Using FLEUR MaX-R8.1 and WC, we sought the thickness of a film with (110) faces at which the density of states near the Fermi level of LiMg2Pt (Heusler) comes to 0.542 states/eV per atom, with a tolerance of 0.007 states/eV per atom. Relaxation of the structures was done earlier with PBEsol. We can run at 4.5, 6.8, 9 and 11.3 Å and at no other setting.

Starting at 9 Å, we obtain 0.423 states/eV per atom. The value is too low. With only one point, the direction is unclear, so we try 11.3 Å, which gives 0.398 states/eV per atom. That moved away from the target. Going the other way, to 6.8 Å, gives 0.446 states/eV per atom. Still short of the target after the last step, we go further to 4.5 Å, which yields 0.541 states/eV per atom. This lies close enough to the target of 0.542 states/eV per atom, and the search is complete after four runs.